To find a band gap of 0.7 eV, within 0.1 eV, among 12 crystals that contain zinc, we evaluate the candidates one at a time with optB88-vdW in VASP. We take the geometries from an earlier relaxation with PBE.

The following table gives the known mean atomic mass of all candidates.

| candidate | structure | mean atomic mass (u) |
|---|---|---|
| Zn2Cu | cubic Laves | 64.77 |
| MgZnO2 | P3m1 | 30.42 |
| MgZnO2 | Pmn2_1 | 30.42 |
| HgZnTe2 | P3m1 | 130.29 |
| ZnHgS2 | P3m1 | 82.52 |
| ZnPd4Pb | P-6m2 | 116.38 |
| MgZnO2 | Cm | 30.42 |
| MgZnSeS | P3m1 | 50.18 |
| Ti2ZnSi | Pmmm | 47.30 |
| ZnCd2S3 | I-4m2 | 64.40 |
| KScZn2F8 | Cm | 30.57 |
| ZnIr2Si2 | P-3m1 | 101.20 |

Among crystals that contain zinc, a higher mean atomic mass mostly goes with a smaller band gap, as earlier results show. The search uses this to pick candidates. A calculation for MgZnO2 (P3m1), the first candidate, yields 1.8 eV. The value lies above the target, and ZnCd2S3, with a higher mean atomic mass of 64.40 u, comes next. The calculation yields 1.1 eV. The linear estimate from the two latest results points to a mean atomic mass near 83.82 u. The closest remaining candidate is ZnHgS2, at 82.52 u, which yields 0.0 eV. A linear estimate calls for a mean atomic mass of about 70.99 u. The nearest candidate still untried is Zn2Cu, at 64.77 u, and its result is 0.0 eV. The search finds no crystal that meets the target. Its rule and the data collected so far limit the mean atomic mass of the wanted crystal to the range from 64.40 u to 64.77 u, but the list of untried candidates contains none in that range. ZnCd2S3 gives the nearest value, 1.1 eV.